You wanted to know at which share of O replaced by Te Li2O (antifluorite) has a mean nearest-neighbour distance of 2.83 Å, to within 0.04 Å. I ran PET-MAD-S 1.6 in UPET at several settings to find out. Keep in mind that the calculations can only be done at 0, 25, 75 and 100 %.

At 25 %, the first result was 2.20 Å. Too low, but with only one run I couldn't tell which way to move. A second run at 0 % gave 1.98 Å. The last two runs, joined by a straight line, point to roughly 97 %. I used 100 %, the closest available, and it gave 2.81 Å. With that, the target of 2.83 Å is met within the tolerance, and the search is done.